Among 16 crystals of space group F-43m that contain copper, a crystal with a Fermi velocity of 2.517 ×10⁵ m/s ± 0.400 ×10⁵ m/s is sought. Candidates are calculated one by one with PBE in Quantum ESPRESSO 7.5. For each candidate, the mean nearest-neighbour distance from earlier calculations is as follows.

```
candidate	mean nearest-neighbour distance (Å)
Cu2AuPt	2.675
Cu2AgSn	2.772
NiCu2Ag	2.576
CoNi2Cu	2.442
GaNiCuPd	2.569
NiCuAgSn	2.715
AlCu2Ag	2.635
AlCoNiCu	2.478
AlCdNiCu	2.657
NbNiCu2	2.578
InCu2Au	2.755
GaNiCuAg	2.614
InCu2Ag	2.748
GaNiCuPt	2.578
CoCu2Au	2.595
TiCu2Ag	2.665
```

The selection uses a trend seen in earlier results for crystals of space group F-43m that contain copper: a larger mean nearest-neighbour distance mostly comes with a higher Fermi velocity. Run 1: InCu2Au, Fermi velocity 12.556 ×10⁵ m/s. This is too high, so a crystal with a smaller mean nearest-neighbour distance is next: AlCoNiCu, with a mean nearest-neighbour distance of 2.478 Å. It gives 2.236 ×10⁵ m/s. This meets the target within the tolerance, and the search among the crystals ends here.